Which of 11 crystals of three elements has an elastic constant C44 of 24.00 GPa, within 5.00 GPa? To answer this, the candidates are calculated one at a time with PET-OMat-S in UPET.

For each candidate, the mean nearest-neighbour distance is already known from earlier calculations. The following table gives these values.

```
candidate,mean nearest-neighbour distance (Å)
La2Ni2Sn (P4/mbm),2.812
Fe2Co2Pd3 (I4mm),2.557
MoSe2O9 (P-3m1),1.814
ScInN2 (P4/nmm),2.252
Ge4SnPb (P3m1),2.613
GaIn5N6 (P-6m2),2.161
Fe3SnC (Pm-3m),2.070
GaInN2 (P4/mmm),2.259
Al2Cu2Pt (R3m),2.583
SrSnO3 (cubic perovskite),2.226
Hf3WO8 (P-4m2),2.103
```

Earlier work on crystals of three elements gives a rule. A larger mean nearest-neighbour distance mostly means a lower elastic constant C44. The search follows this rule.

The first calculation is for Fe3SnC. Its elastic constant C44 is 107.82 GPa. The value is too high. So the search moves to a larger mean nearest-neighbour distance. The next candidate is Ge4SnPb (2.613 Å), which gives 22.52 GPa. The value is close enough to 24.00 GPa. This crystal is therefore the answer.